**Selection of crystals of space group P-1 that contain nitrogen by density**

Among 9 crystals of space group P-1 that contain nitrogen, one with a density of 5.151 g/cm³, within 0.100 g/cm³, was sought. Candidates were calculated one after another with PBE, using the unnamed plane-wave code. For all candidates, the mean atomic mass was known beforehand:

```
candidate  mean atomic mass (u)
H6C3NO                     6.55
ScAuC2N2                  48.99
VAl4N5                    22.89
CaYC2N2                   30.17
YAuC2N2                   56.32
B6N                       11.27
ZnInC2N2                  38.71
C2N                       12.68
YPtC2N2                   56.00
```

For crystals of space group P-1 that contain nitrogen, earlier results indicated that the density was mostly higher where the mean atomic mass was higher. This rule guided the search. YPtC2N2 was calculated first. Its density was 5.660 g/cm³. To bring the value down, ScAuC2N2 was calculated next, its mean atomic mass being 48.99 u and thus lower. The result was 5.131 g/cm³. As this crystal met the target of 5.151 g/cm³, it was taken as the result of the search.